## Screening of crystals that contain cadmium for a target band gap

Among 11 crystals that contain cadmium, a crystal with a band gap of 0.522 eV (tolerance 0.080 eV) was sought. Each candidate was calculated in turn with WC in GPAW 26.7.0.

Values of formation energy for all candidates, taken from previous calculations, were as follows.

```
candidate          formation energy (eV/atom)
ZnCdSe2 (P3m1)                         -0.592
CdHgS2 (P6_3mc)                        -0.416
Cd2SeS (Pmn2_1)                        -0.594
Cd6SeS5 (P3m1)                         -0.619
In2CdTe4 (I-4)                         -0.319
Be3CdS4 (P3m1)                         -0.902
Cd2Rh (P4/mmm)                         -0.129
Al2CdS4 (spinel)                       -1.025
Rb2CdHgF6 (Fm-3m)                      -2.182
ZnCdSn2Sb4 (I-4)                       -0.005
CdPbSe2 (Pmn2_1)                       -0.460
```

For crystals that contain cadmium, earlier results indicated that the band gap was mostly smaller where the formation energy was higher. The search made use of this.

ZnCdSn2Sb4 was calculated first. Its band gap came out at 0.000 eV. The value was below the target. CdHgS2 followed, with a lower formation energy of -0.416 eV/atom, and yielded 0.156 eV. With the result too low, the search moved to a lower formation energy: Cd6SeS5 (-0.619 eV/atom), which gave 0.655 eV. A linear estimate from the last two results placed the target near a formation energy of -0.565 eV/atom. The closest remaining candidate, ZnCdSe2 at -0.592 eV/atom, returned 0.623 eV. Since the value exceeded the target, CdPbSe2 was chosen for its higher formation energy of -0.460 eV/atom. The result was 0.564 eV. This crystal fulfilled the target, 0.522 eV, and the search ended after five runs.